# What strain along [001] under uniaxial stress brings IrO2 (rutile) to the wanted transverse strain

We look for the strain along [001] under uniaxial stress that brings the transverse strain of IrO2 (rutile) to 1.2 %, allowing a deviation of 0.1 %. Each run uses r2SCAN in the unnamed code. Only the settings -3, -1.5, +1.5 and +3 % are available for the runs, so the answer has to be one of these.

We start at +1.5 %. The result is −0.5 %. The value so far is too low. Since a crystal that is stretched in one direction usually shrinks across it, the next setting to try is −1.5 %, which gives 0.5 %. A linear estimate based on the last two runs gives about −3.6 %. Running at the nearest setting, −3 %, yields 1.1 %. No more runs are needed, since this result is within the tolerance of the target.